To find a crystal among 8 crystals that contain tellurium with an elastic constant C12 of 19.8 GPa, within 0.7 GPa, the candidates were calculated one by one with PBEsol, using the unnamed plane-wave code. Values of the mean nearest-neighbour distance for all candidates came from earlier calculations and are shown below.

```
candidate           mean nearest-neighbour distance (Å)
Sn2TeSe (R-3m)                                   3.0250
ZnBeTe2 (I-42d)                                  2.4817
Zn2AlAgTe4 (I-42m)                               2.6426
AlNi2AgTe4 (I-42m)                               2.5068
Mg5Te4S (I-4m2)                                  2.6942
In2GeTe (I-42d)                                  2.6882
LiInTe2 (R-3m)                                   2.9712
Pb4Te3Se (R3m)                                   3.0674
```

In selecting candidates, I relied on the trend found earlier for crystals that contain tellurium: those with a larger mean nearest-neighbour distance mostly showed a lower elastic constant C12.

1. The search began with Sn2TeSe, which gave 24.1 GPa.
2. The result was too high. A candidate with a larger mean nearest-neighbour distance was therefore chosen, Pb4Te3Se at 3.0674 Å, and it gave 19.8 GPa.

This was the crystal that had been sought, and the search ended there.